Search among crystals of space group P-3m1 that contain tin for a specified Fermi velocity

The aim was to find which of 10 crystals of space group P-3m1 that contain tin has a Fermi velocity of 6.074 ×10⁵ m/s to within 0.200 ×10⁵ m/s. Candidates were calculated one after another with VASP at the r2SCAN level. Prior to these calculations, all structures were relaxed at the PBEsol level. For each candidate, the mean atomic mass is already known and is given in the table below.

```
candidate  mean atomic mass (u)
AuPdSn2                  135.20
CoNiSn2                   88.76
CdAuSn2                  136.70
LiAuSn2                  110.33
AuSn2Bi                  160.84
CoCuSn2                   89.97
CoPdSn2                  100.69
CoAuSn2                  123.33
ZnNiSn2                   90.37
AlAuSn2                  115.34
```

Among crystals of space group P-3m1 that contain tin, a higher mean atomic mass has been found in earlier results to go mostly with a higher Fermi velocity, and the selection was guided accordingly. A value of 10.415 ×10⁵ m/s was obtained for the first candidate, LiAuSn2. A crystal with a lower mean atomic mass was required, since the result was too high. For CoNiSn2, with 88.76 u, the calculation yielded 6.031 ×10⁵ m/s. This crystal matches the target of 6.074 ×10⁵ m/s within the tolerance and was accordingly taken as the result of the search.